Here we search for the share of Zr replaced by Hf that gives ZrMn2 (P6_3/mmc) a density of 7.941 g/cm³, within 0.200 g/cm³. Each run is a calculation with PBEsol in the unnamed plane-wave code. We can only run the calculations at the following settings: 0, 25, 75 and 100 %. Values in between are not available.

We start at 75 % and get 10.887 g/cm³. We are above the target, and one run is not enough to know the direction. So the next run is at 100 %, and it gives 11.831 g/cm³.

That moved the value away from the target. So we turn around and try 25 %, which gives 8.990 g/cm³. That was the right direction, but we are still short of the target. Going on to 0 % gives 8.072 g/cm³. So the answer is 0 %, where the value is 8.072 g/cm³. That took four runs in all.